# Finding the share of Li replaced by Ag that gives LiCl (rock salt) a target band gap

Aim: find the share of Li replaced by Ag at which LiCl (rock salt) has a band gap of 6.703 eV, within 0.300 eV, using PBE in CP2K 2026.2. All crystal structures had been relaxed with another method, PBEsol, before these runs. Settings are limited to 0, 25, 50, 75 and 100 %.

A first run at 75 % yields 1.083 eV.

The result is too low. To find the direction, a second run is made at 50 %, which gives 1.349 eV.

Moving further in the same direction, to 25 %, gives 1.717 eV.

Right direction, not far enough. Next is 0 %, which gives 6.541 eV.

The target, 6.703 eV, is reached within tolerance, so the search ends here after four runs.